### Identifying a crystal of suitable minimum direct gap among crystals of three elements

Which of 11 crystals of three elements has a minimum direct gap of 0.56 eV, within 0.09 eV? The minimum direct gap is calculated with r2SCAN+rVV10 in VASP for one candidate at a time. The structures were taken from an earlier relaxation with rev-vdW-DF2.

The table below lists each candidate together with its mean atomic mass, which is known beforehand.

| candidate | structure | mean atomic mass (u) |
|---|---|---|
| Mg3GeO4 | Cm | 26 |
| WSnO5 | Pmc2_1 | 55 |
| Sn2SeS | P2_1/m | 87 |
| Pb8SeS7 | Fmm2 | 123 |
| Pb2SeS | P4/nmm | 131 |
| Pb3SO6 | P2_1/m | 75 |
| Cr3WO12 | Pm | 33 |
| ZnPbS2 | P-6m2 | 84 |
| PbSb2Te4 | R-3m | 137 |
| Zn3GeO4 | R3m | 42 |
| WTeSe | Imm2 | 130 |

Among crystals of three elements, a higher mean atomic mass mostly goes with a smaller value of minimum direct gap, according to earlier results. The search makes use of this.

The first candidate is WSnO5, with a minimum direct gap of 1.83 eV. Because the result is too high, Pb8SeS7 is calculated next. Its mean atomic mass of 123 u is higher, and it yields 1.37 eV. To bring the value down, the next candidate is Pb2SeS, with a higher mean atomic mass of 131 u. Its result is 0.58 eV. This crystal fulfils the condition, which concludes the search.